## Search for the share of Se replaced by S that gives Cd4TeSe3 (Pmm2) the wanted maximum zone-centre vibration frequency

The aim is to find the share of Se replaced by S at which Cd4TeSe3 (Pmm2) has a maximum zone-centre vibration frequency of 264.4 cm⁻¹ (within 5.0 cm⁻¹), using PBEsol calculations carried out with VASP. At 0, 33.3, 66.7 and 100 %, and at no other setting, runs could be performed.

Starting at 100 %, the calculation yields 281.0 cm⁻¹.
Here the opening run sat at a limit of the range and came out too high. The search therefore turns to the remaining side, where 66.7 % gives 276.8 cm⁻¹.
Moving in the same direction but further, to 33.3 %, yields 261.4 cm⁻¹.
Since this is within the tolerance, no further runs are needed, and the search is complete after three runs.
An interpolation between the runs places the exact value of 264.4 cm⁻¹ at roughly 39.8 %.